MgZnO2 (P3m1): adjusting biaxial strain in the (10-10) plane to reach a given minimum direct gap

The aim is to find the biaxial strain in the (10-10) plane at which MgZnO2 (P3m1) has a minimum direct gap of 2.47 eV to within 0.01 eV, using PBEsol in SIESTA. The geometries used here come from an earlier relaxation with r2SCAN. Only -3, -2, -1 and 0 % can be used as settings for the runs.

Starting at 0 %, we obtain 2.36 eV. Starting from an extreme setting gave a value below the target. That leaves only the settings on one side, and -1 % comes next, at 2.41 eV.

The last two points, joined by a straight line, meet the target at about -2.2 %. We used -2 %, the nearest setting, which gives 2.47 eV. That meets the tolerance, and the search finishes after three runs.

The table below summarises each run in turn, in the order carried out.

| strain (%) | minimum direct gap (eV) |
|---|---|
| 0 | 2.36 |
| -1 | 2.41 |
| -2 | 2.47 |